The task was to find, by calculation with PET-OMat-S in UPET 0.3.1, the biaxial strain in the (001) plane at which Ge2TeS (Pm) has a density of 4.579 g/cm³ within 0.020 g/cm³. I should say that runs are possible at -1.6, -0.8, 0, +0.8 and +1.6 % and at nothing in between.

At -0.8 %, the first calculation gave 4.824 g/cm³. Up to now the value is too high. It is known that stretching a crystal usually lowers its density. Following that, the search moves on to +0.8 %, where the result is 4.655 g/cm³. The linear estimate from the two latest runs is about +1.52 %. At +1.6 %, the nearest setting available, the result was 4.581 g/cm³. That meets the target within the tolerance, so there was no need to go further. In all, the search used three runs.

The table below lists every run from the steps above, in the order they were done.

| strain (%) | density (g/cm³) |
|---|---|
| -0.8 | 4.824 |
| 0.8 | 4.655 |
| 1.6 | 4.581 |